# Finding a wanted mean nearest-neighbour distance among crystals of two elements

Using VASP 6.6.1 with r2SCAN, we go through 14 crystals of two elements, one at a time, to find a mean nearest-neighbour distance of 2.56 Å within 0.03 Å. We already have the mean atomic mass for all candidates, as listed below.

| candidate | mean atomic mass (u) |
|---|---|
| BP (WC type) | 21 |
| VH (rock salt) | 26 |
| ScIr (CsCl type) | 119 |
| PdS (P4_2/m) | 69 |
| Ir5Ru (C2/m) | 177 |
| Ti2Mo3 (C2/m) | 77 |
| HgSe (P6_3/mmc) | 140 |
| Mg2Bi (P6/mmm) | 86 |
| Al2Cu (CdI2 type) | 39 |
| Ca3Cd8 (Im-3m) | 93 |
| Zr4N3 (R3m) | 58 |
| VSi2 (Fddd) | 36 |
| TlF (rock salt) | 112 |
| ZrW2 (cubic Laves) | 153 |

We let earlier results for crystals of two elements guide the choice. In those, the ones with a higher mean atomic mass mostly have a larger mean nearest-neighbour distance.

We start with ScIr, whose mean nearest-neighbour distance comes out as 2.79 Å.

Since the result is above the target, we pick a crystal with a lower mean atomic mass, namely Mg2Bi (86 u). It gives 3.10 Å.

The result for Mg2Bi moved away from the target, against the rule of thumb, so the mean atomic mass is not all that counts. The search goes on. With the result above the target, the next choice is BP, which has a lower mean atomic mass of 21 u. Its result is 2.18 Å.

The last two results, joined by a straight line, call for a mean atomic mass of about 48 u. We take Al2Cu, the nearest remaining match at 39 u, and get 2.55 Å.

This is close enough, so the search ends with this crystal after four runs.